Biaxial strain in the (001) plane and the volume per atom of Rb2SnBr6 (Fm-3m)

Search for the biaxial strain in the (001) plane that brings the volume per atom of Rb2SnBr6 (Fm-3m) to 33.559 Å³, within 0.030 Å³. The values are calculated with PBEsol in VASP 6.6.1. Runs can be made only at 0, +0.75, +1.5 and +2.25 %. Settings in between cannot be run.

At +2.25 %, the first run gives 33.989 Å³.

Because stretching a crystal usually gives it more volume and the current value is too high, the next setting to try is +0.75 %. This yields 33.575 Å³.

The result is close enough to the target 33.559 Å³. No further run is needed.